The aim here is to find the shear strain between [010] and [001] at which NbB (Cmcm) has a mean nearest-neighbour distance of 2.114 Å, give or take 0.001 Å, using calculations with PBEsol in Quantum ESPRESSO. The calculations can only be run at a fixed set of settings, however: 0, +1.12, +2.25 and +3.38 %.

We begin at 0 %, which yields 2.136 Å. The search began at an extreme setting, and the result came out too high. That leaves settings on one side only. Trying +1.12 % next gives 2.129 Å. On a straight line through the last two points, the target falls at about +3.5 %. The closest setting we can use is +3.38 %, and it yields 2.114 Å. The result is within the tolerance, so the search finishes after three runs.